From 11 crystals that contain vanadium, a crystal is to be identified whose phonon-limited resistivity at 300 K is 14 μΩ cm, within 1 μΩ cm. The phonon-limited resistivity at 300 K is obtained one candidate at a time from PBEsol calculations in the unnamed code.

The values of Drude plasma energy from earlier calculations are collected in the following table.

```
candidate	structure	Drude plasma energy (eV)
TiVSi4	F222	3.79
NbVMo2	F-43m	7.72
NbVCO	P3m1	3.51
Ta2VMo3	P4/mmm	7.75
TaV2CN2	P3m1	3.53
TiVMoC2	R3m	4.16
ZrTiVC2	R3m	3.61
VW	Cmmm	7.32
V2GeC	R3m	4.30
V5Ru	Cmmm	6.22
Ti2VCN2	I4/mmm	5.76
```

Among crystals that contain vanadium, the phonon-limited resistivity at 300 K has in earlier results mostly fallen as the Drude plasma energy rises, and the search is guided accordingly.

Starting with ZrTiVC2, the calculated phonon-limited resistivity at 300 K is 26 μΩ cm. Since the value is too high, a candidate with a higher Drude plasma energy is chosen, namely Ti2VCN2 (5.76 eV). The calculation gives 24 μΩ cm. To lower the result, the search moves to a higher Drude plasma energy: NbVMo2, with 7.72 eV, gives 6 μΩ cm. The last two results suggest, by a linear estimate, a Drude plasma energy of about 6.85 eV. VW is closest among those left, at 7.32 eV. It yields 7 μΩ cm. The result lies below the target. The next choice is therefore V5Ru, whose Drude plasma energy of 6.22 eV is lower. Its result is 13 μΩ cm. The result matches the target of 14 μΩ cm within the tolerance, so this crystal is the one looked for, found after five runs.